At which biaxial strain in the (001) plane does the volume per atom of CdO (zinc blende) come to 17.248 Å³ within 0.005 Å³? This was determined from a series of LAK calculations performed with VASP. Runs are available at -1.5, -0.75, 0, +0.75 and +1.5 % and at no other settings.

At +0.75 %, the calculated value is 17.237 Å³. Because stretching a crystal usually gives it more volume, a result that is too low points towards +1.5 %. The calculation at that setting gives 17.264 Å³. No available setting meets the tolerance. The target, 17.248 Å³, lies between the results for the neighbouring settings +0.75 % and +1.5 %, of which +0.75 % comes closer, at 17.237 Å³. Interpolating linearly between them places the target at approximately +1.06 %.